Using HSE06+D3 in VASP 6.6.1, we calculate the shear modulus of one candidate at a time, looking among 9 crystals that contain selenium for one that gives 11.75 GPa within 0.30 GPa. The table below lists the mean nearest-neighbour distance of each candidate, taken from earlier calculations.

```
candidate  structure  mean nearest-neighbour distance (Å)
Ga2TeSe         P3m1                                2.506
Al2TeSe         P3m1                                2.542
Zr2Se3S        P-3m1                                2.630
ScSiSe3        P-31m                                2.363
SeCO             R3m                                1.340
ZrSe2      CdI2 type                                2.683
Zr2SeS3        P-3m1                                2.577
Al2SeS            Cm                                2.352
ZrSeS           P2/m                                2.598
```

When we look at earlier results for crystals that contain selenium, a larger mean nearest-neighbour distance tends to go with a higher shear modulus. That gives us a sensible way to choose.

We start with SeCO. The calculation gives 2.58 GPa. Too low. The next candidate should have a larger mean nearest-neighbour distance, so we take Al2SeS, at 2.352 Å, and get 11.69 GPa. This crystal matches the target closely enough, and the search is complete.